Using VASP with PBEsol, I looked for the biaxial strain in the (100) plane at which the density of MgZn3Cd2O6 (Cm) came to 5.543 g/cm³, allowing a deviation of 0.007 g/cm³. Only the settings 0, +1.2, +2.4 and +3.6 % were available for runs, so I could not check anything in between.

My first run was at +2.4 %. It gave 5.582 g/cm³.

With the result too high, I used the fact that stretching a crystal usually lowers its density to pick the side of the next step. +3.6 % gave 5.540 g/cm³.

The result was within the tolerance, which ended the search after two runs.

If one interpolates between the runs, 5.543 g/cm³ exactly would fall at about +3.51 %.